# Finding the shear strain between [001] and [010] that gives BaTiO3 (Amm2) a wanted band gap

For BaTiO3 (Amm2), we look for the shear strain between [001] and [010] that brings the band gap to 3.64 eV, within 0.01 eV. Each setting is calculated with HSE06, using VASP 6.6.1. The crystal structures were relaxed beforehand with r2SCAN, a different method from the one used for these values. The calculations are limited to 0, +0.75, +1.5 and +2.25 %, and no other settings are possible.

We start at 0 % and obtain 3.75 eV.

Next run: +1.5 %, which gives 3.68 eV. It was chosen because the first run used a setting at one end of the range and gave too high a value, so all remaining candidates lie on one side.

A linear estimate through the two latest runs points to about +2.36 %. Taking the nearest setting, +2.25 %, we obtain 3.64 eV.

Since this lies within the tolerance, the setting is accepted and the search ends.

The table below lists all runs described above, in the order in which they were made.

```
strain (%)  band gap (eV)
0                    3.75
1.5                  3.68
2.25                 3.64
```